## Worked example: choosing among crystals that contain titanium by density

Consider 12 crystals that contain titanium. Using LDA in VASP, we calculate the density candidate by candidate until one reaches 9.029 g/cm³ within 0.200 g/cm³.

The table below gives the mean atomic mass of each candidate, which is known in advance.

| candidate | structure | mean atomic mass (u) |
|---|---|---|
| LaYTi2O6 | P-3m1 | 42.0 |
| TiAl2Mo3C2 | P3m1 | 51.7 |
| TiSn2Se6 | R-3 | 84.3 |
| TiNiSn | Amm2 | 75.1 |
| Ti3Co7Mo3 | R3m | 64.9 |
| ZrTiMo2N4 | Pmm2 | 48.4 |
| TiPtGe | half-Heusler | 105.2 |
| Ti2NbN3 | I4/mmm | 38.4 |
| Ti4TaNb2Al9 | Pmmm | 50.1 |
| TiAlCo2 | P4/mmm | 48.2 |
| Ti2CuPt | P4mm | 88.6 |
| BaTiO3 | Amm2 | 46.6 |

Earlier results give a useful hint here. For crystals that contain titanium, a higher mean atomic mass mostly goes together with a higher density, so we can use the mean atomic mass of each candidate to guide the choice.

1. For Ti2NbN3, our first candidate, the result is 6.596 g/cm³.
2. We are below the target and therefore move to a higher mean atomic mass. For Ti3Co7Mo3, at 64.9 u, we find 9.008 g/cm³.

This crystal is therefore the one we were looking for.